Target mean nearest-neighbour distance of TiAl4Co2 (Cm): search over the strain along [001] under uniaxial stress

At which strain along [001] under uniaxial stress does TiAl4Co2 (Cm) reach a mean nearest-neighbour distance of 2.4592 Å, within 0.0006 Å? This is answered with LDA calculations in CP2K. Only the settings -2.25, -1.5, -0.75 and 0 % are available for calculation.

The search starts at 0 %, which gives 2.4675 Å. The search has so far given a value that is too high. We used the fact that stretching a crystal usually moves its atoms apart to choose the next setting. That setting is -1.5 %. The result is 2.4590 Å.

This result matches the target of 2.4592 Å within the tolerance. The search ends here, after two runs. Interpolation between the runs puts exactly 2.4592 Å at about -1.465 %.